LaAlO3 (cubic perovskite): finding the pressure that gives the wanted band gap

Target: a band gap of 3.533 eV for LaAlO3 (cubic perovskite), within 0.005 eV. To get there, the pressure is changed and each run is calculated in GPAW 26.7.0 with WC. We can set up runs at 0, 3, 6, 9 and 12 GPa and at no other setting.

Run 1, at 0 GPa, yields 3.439 eV. With the first run at the end of the range and the result too low, the search can only go one way. 3 GPa comes next and gives 3.464 eV. Straight-line estimate: 11.3 GPa. The run at 12 GPa, nearest to it, yields 3.531 eV. Target reached, and the search ends after three runs.